## Which pressure sets the lattice parameter a of IrRu6 (P-3m1) to a given value

Target: lattice parameter a of IrRu6 (P-3m1) equal to 2.7280 Å within 0.0009 Å, varying pressure. Method SevenNet-l3i5, code SevenNet. There are no runs outside 0, 1.5, 3 and 6 GPa, so intermediate settings cannot be checked.

I began at 0 GPa and got 2.7363 Å. The last value is too high, and pressure usually shortens the lattice parameters. The next setting is therefore 3 GPa, with a result of 2.7275 Å. That is within the tolerance of the target, so the search stops here after two runs. If exactly 2.7280 Å is wanted, interpolating the runs gives roughly 2.83 GPa.